Calculations with r2SCAN in the unnamed code were used to locate the biaxial strain in the (11-20) plane at which the volume per atom of WO3 (P6/mmm) came to 14.36 Å³, within 0.06 Å³. Only the settings -2.4, -1.2, 0, +1.2 and +2.4 % were available for the calculations.

The search began at 0 %, which gave 14.93 Å³.

The result was too high, so the next setting was taken on the side indicated by the relation that stretching a crystal usually gives it more volume. -1.2 % was then calculated, giving 14.63 Å³.

A linear estimate from the last two runs placed the target near -2.3 %. The run at -2.4 %, the closest available setting, yielded 14.34 Å³.

The result was accordingly accepted as matching the target of 14.36 Å³, and the search was stopped.